The task was to find which of 11 crystals that contain tin has a minimum direct gap of 1.86 eV, within 0.05 eV. The minimum direct gap was calculated for one candidate at a time with PBE0 in PySCF. Structural relaxation had been done separately, with PBE+D3(BJ).

The mean atomic mass of each candidate was already known and is listed below.

```
candidate,mean atomic mass (u)
HfSnS4 (P-3m1),71
TiSnN2Cl2 (Pmm2),44
ZrSnSeS3 (P3m1),64
SnSe2 (CdI2 type),92
SnS2 (P6_3mc),61
SnS2 (I-42d),61
SnPbP2 (R3m),97
SnS2 (CdI2 type),61
HfSnS4 (P3m1),71
HfSnSe2S2 (P3m1),87
PtSnS4 (P3m1),74
```

Earlier results for crystals that contain tin showed that those with a higher mean atomic mass mostly had a smaller minimum direct gap. This trend was used to choose the next candidate.

The first candidate was SnS2 (P6_3mc), with a minimum direct gap of 2.95 eV. With the result too high, the search moved to a higher mean atomic mass: SnPbP2 (97 u), which gave 1.88 eV. This crystal fulfilled the target, 1.86 eV, and the search ended after two runs.